### Finding a crystal of chosen volume per atom among crystals that contain germanium

The aim is to find, among 12 crystals that contain germanium, one with a volume per atom of 24.040 Å³, to within 0.600 Å³. The volume per atom is calculated with rev-vdW-DF2 in VASP 6.6.1, one candidate at a time. Known values of mean atomic mass for all candidates are as follows.

```
candidate    structure  mean atomic mass (u)
GeSn3Se4            Pm                    93
GeSn2Pb             Pm                   129
Sc2Ge2Te4S         R3m                    86
ScGe2AsO5         P3m1                    38
Si3Ge2Pb3C4       P3m1                    75
GeBi2Te2Se2        R3m                   129
GeSn3Se4         Pm-3m                    93
SiGe2Sn            R3m                    73
GeAs2Te2S2         R3m                    77
TaNiGe2         I4/mmm                    96
Ge2NF           Pmn2_1                    45
ZrGeTe4         Cmc2_1                   112
```

In crystals that contain germanium, as earlier results show, a larger volume per atom mostly accompanies a higher mean atomic mass. The search uses this as a guide. Starting with GeSn3Se4 (Pm), the calculated volume per atom is 26.304 Å³. That is too high. The next candidate has a lower mean atomic mass: Sc2Ge2Te4S (86 u), which gives 27.414 Å³. Contrary to the rule of thumb, the result for Sc2Ge2Te4S moves away from the target, so the mean atomic mass is only a rough guide. The search continues. As the value is above the target, Si3Ge2Pb3C4 is chosen next for its lower mean atomic mass of 75 u. It yields 17.794 Å³. The straight line through the two latest results meets the target at a mean atomic mass near 82 u. The next candidate, GeAs2Te2S2 (77 u), returns 23.762 Å³. The search ends with this crystal, which meets the target after four runs.